# Searching crystals that contain oxygen for a target band gap

The aim was to find, among 13 crystals that contain oxygen, a crystal whose band gap equals 3.5 eV to within 0.2 eV. Each candidate was calculated in turn using r2SCAN in VASP. Prior to these calculations, all structures were relaxed with PBEsol.

For each candidate the mean atomic mass is already available, and the values are listed below.

```json
[
  {"candidate": "MgO (P6_3/mmc)", "mean atomic mass (u)": 20.2},
  {"candidate": "HfTiTa2O8 (I4/mmm)", "mean atomic mass (u)": 59.7},
  {"candidate": "Sr3ZrSn2O9 (Cmmm)", "mean atomic mass (u)": 49.0},
  {"candidate": "KLuIrO4 (I4mm)", "mean atomic mass (u)": 67.2},
  {"candidate": "Hf3TiO8 (Amm2)", "mean atomic mass (u)": 59.3},
  {"candidate": "MgZn4O5 (I-4)", "mean atomic mass (u)": 36.6},
  {"candidate": "InCuTeO (Pmm2)", "mean atomic mass (u)": 80.5},
  {"candidate": "ZrTiO4 (Pmn2_1)", "mean atomic mass (u)": 33.8},
  {"candidate": "In8Te3SO8 (P4/mmm)", "mean atomic mass (u)": 73.1},
  {"candidate": "ZrTi2Pb3O9 (Cmm2)", "mean atomic mass (u)": 63.5},
  {"candidate": "ZrSnPb2O6 (Pmm2)", "mean atomic mass (u)": 72.0},
  {"candidate": "KIO4 (I4_1/a)", "mean atomic mass (u)": 38.3},
  {"candidate": "ZnSO4 (F-43m)", "mean atomic mass (u)": 26.9}
]
```

For crystals that contain oxygen, previous calculations indicate that those with a higher mean atomic mass mostly have a smaller band gap, and the next candidate was chosen on this basis.

1. For the first candidate, Hf3TiO8, the calculation gave 3.2 eV.
2. To raise the value, a candidate with a lower mean atomic mass was selected. Sr3ZrSn2O9, with 49.0 u, gave 3.4 eV.

As the value lies within the tolerance, this is the crystal sought, found after two runs.